Task: among 16 oxygen-doped crystals that contain nitrogen, find one with a change in volume per atom of 1.211 % to within 0.060 %. Candidates are calculated one after another with r2SCAN in VASP.

Each candidate's distance to the site's neighbours is known from previous calculations and listed below.

```
candidate    crystal structure                     defect  mean distance to neighbours (Å)
Si2GeN4                   Imma  O-doped, cell of 28 atoms                             2.02
YSc3InN5                   R3m  O-doped, cell of 30 atoms                             2.34
Mg2SiGeN4                   Pc  O-doped, cell of 32 atoms                             2.01
WN                     WC type  O-doped, cell of 36 atoms                             2.33
Ti2CN                     R-3m  O-doped, cell of 28 atoms                             2.21
ZrHf3Nb4N8               P-6m2  O-doped, cell of 32 atoms                             2.28
TiTaWN3                   P3m1  O-doped, cell of 24 atoms                             2.24
ZrHfTiN3                  Imm2  O-doped, cell of 30 atoms                             2.33
YSc2N3                   P-3m1  O-doped, cell of 36 atoms                             2.34
YSc4N5                    R-3m  O-doped, cell of 30 atoms                             2.36
Al3Ga3PN5                 P3m1  O-doped, cell of 36 atoms                             2.03
Sc3Al2N5                  R-3m  O-doped, cell of 40 atoms                             2.21
ZrHf3C2N2               I4/mmm  O-doped, cell of 32 atoms                             2.37
YScN2                   P4/mmm  O-doped, cell of 32 atoms                             2.41
Ca3LiMgB3N6               R-3m  O-doped, cell of 28 atoms                             1.35
TiN                  rock salt  O-doped, cell of 32 atoms                             2.22
```

Earlier results for oxygen-doped crystals that contain nitrogen show that those with a larger distance to the site's neighbours mostly have a smaller change in volume per atom, which helps pick the next candidate.

The first run is O-doped ZrHfTiN3, giving 0.218 %.

Too low, so we chose O-doped Si2GeN4, with a smaller distance to the site's neighbours of 2.02 Å. It gives 1.046 %.

A straight line through the last two results puts the target at a distance to the site's neighbours of about 1.96 Å. Of those left, O-doped Mg2SiGeN4 (2.01 Å) is closest, and it gives 1.203 %.

So this crystal is the one the search was after. Done after three runs.